Using the unnamed code and HSE06, we sought the biaxial strain in the (100) plane at which the maximum zone-centre phonon frequency without LO shift of TiPd (Pmma) comes to 224.0 cm⁻¹, with a tolerance of 1.0 cm⁻¹. We can run at -1.2, 0, +1.2 and +2.4 % and at no other setting.

The first run, at 0 %, gives 245.2 cm⁻¹. That is too high, and one run does not show which way to go, so a second run follows at −1.2 %. It gives 250.7 cm⁻¹. Wrong direction, so we switch to +2.4 % on the other side and obtain 223.5 cm⁻¹. That matches 224.0 cm⁻¹ within tolerance, so the search stops here, after three runs. Exactly 224.0 cm⁻¹ would follow at roughly +2.34 %, interpolated between runs.